At which biaxial strain in the (0001) plane does the maximum zone-centre phonon frequency without LO shift of Li3N (P6/mmm) reach 670.70 cm⁻¹, within 0.90 cm⁻¹? I answered this with PBEsol calculations in the unnamed plane-wave code. I have -2, -1, 0, +1 and +2 % to choose from when setting up runs, and nothing in between.

First run: +2 %, result 688.52 cm⁻¹. Since the starting setting was already an extreme one and the result was too high, I could only move in one direction. The next run, with 0 %, gives 679.66 cm⁻¹. Drawing a straight line through the last two results puts the target near -2.0 %. So next is -2 %, giving 670.53 cm⁻¹. This meets the target of 670.70 cm⁻¹ within the tolerance, and I stopped after three runs.